Which of 13 crystals that contain sulfur has a density of states near the Fermi level of 0.59 states/eV per atom, to within 0.02 states/eV per atom? To find out, the density of states near the Fermi level is calculated for one candidate at a time with PW91 in FLEUR. Before any of these values were calculated, the structures were relaxed using PBE+D3(BJ).

Each candidate comes with a known mean atomic mass, listed here:

| candidate | structure | mean atomic mass (u) |
|---|---|---|
| VSnSeS3 | P3m1 | 57.47 |
| NbWSe2S2 | Cm | 83.13 |
| ReSeS | P-6m2 | 99.08 |
| ReSnS4 | P-6m2 | 72.19 |
| TiSnSe2S2 | P2/m | 64.77 |
| TaMoS4 | Pm | 67.52 |
| NbSnSeS3 | P3m1 | 64.46 |
| NbMoSeS3 | P3m1 | 60.67 |
| ReWS4 | P-6m2 | 83.05 |
| Re2SeS3 | P3m1 | 91.26 |
| TaSeS | P-6m2 | 97.33 |
| TiS2 | CdI2 type | 37.33 |
| TaMoSeS3 | P3m1 | 75.34 |

The choice is guided by what earlier results show for crystals that contain sulfur: those with a higher mean atomic mass mostly also have a higher density of states near the Fermi level. The search opens with TaMoS4, and the result is 0.44 states/eV per atom. Since the value is below the target, a crystal with a higher mean atomic mass comes next. ReWS4, whose mean atomic mass is 83.05 u, yields 0.58 states/eV per atom. This is the crystal being sought, so the search ends here.